Objective: find the biaxial strain in the (010) plane at which the minimum direct gap of Si3GeO8 (C2/m) reaches 4.19 eV, within 0.01 eV. Method: r2SCAN+D3(BJ) calculations in GPAW 26.7.0. Structural relaxation was done separately, with PBE, prior to these calculations. The accessible settings are limited to 0, +0.75, +1.5 and +2.25 %.

Starting at 0 %, the calculation gives 4.33 eV.

The extreme setting used first gave a value above the target, so the search continues on one side only, with +1.5 %. The result is 4.19 eV.

The target of 4.19 eV is met within tolerance, and the search stops here.